A scan over the biaxial strain in the (0001) plane to reach a wanted volume per atom for ZnS (P6_3mc)

This search asks which biaxial strain in the (0001) plane gives ZnS (P6_3mc) a volume per atom of 19.45 Å³, within 0.04 Å³. The calculations are done with PBEsol in VASP. Runs can be done at -1.6, -0.8, 0, +0.8 and +1.6 %, but not at any setting in between or beyond.

We start at 0 % and get 19.24 Å³. Physics helps here: stretching a crystal usually gives it more volume. As the current value is too low, we move to +0.8 %. The result is 19.45 Å³. That falls close enough to 19.45 Å³, and the search is done.